Target: mean nearest-neighbour distance of Fe2CoO4 (spinel) equal to 1.9675 Å within 0.0010 Å, varying pressure. Method rigid-ion Morse, code LAMMPS. The setting can only take the values 0, 1.5, 3 and 6 GPa.

At 3 GPa the result is 1.9551 Å.

Current result: too low. Pressure usually brings the atoms closer together, so the correction points one way, and 0 GPa is the next run. It gives 1.9674 Å. That is within the tolerance of the target, so the search stops here after two runs.